We look among 10 crystals that contain ruthenium for one with a Debye temperature of 356.6 K, within 9.0 K. The candidates are calculated one after the other with PET-OMAD-S, using UPET. For each candidate we already know the mean atomic mass, as listed below.

```
candidate          mean atomic mass (u)
LuRu (CsCl type)                  138.0
TaNb2Ru3 (P4/mmm)                 111.7
ScZr3Ru4 (Im-3m)                   90.4
Al3Ru4Si (Im-3m)                   64.2
Al2CoRu (P4/mmm)                   53.5
AlRu2Ge (P4/mmm)                   75.4
Ru4Si3C (R3)                       62.6
Ru3MoGe4 (R3)                      86.2
HfNiRuSi2 (I-4m2)                  78.9
CuRu3 (P-6m2)                      91.7
```

Within crystals that contain ruthenium, earlier calculations suggest that a higher mean atomic mass usually comes with a lower Debye temperature. That tendency guides which candidate is tried next.

Starting with Al3Ru4Si, we obtain a Debye temperature of 518.3 K. That is too high, so the next candidate is a crystal with a higher mean atomic mass: TaNb2Ru3, whose mean atomic mass is 111.7 u. It gives 303.9 K. The last two results, taken on a straight line, point to a mean atomic mass of about 100.0 u. We therefore take CuRu3, whose mean atomic mass of 91.7 u is nearest, and obtain 467.1 K. This brings the search to a close after three runs. The target was 356.6 K, and the results indicate that the wanted crystal should have a mean atomic mass between 91.7 u and 111.7 u. Since no untried candidate lies between these values, nothing further is computed. The best approach came from TaNb2Ru3, at 303.9 K.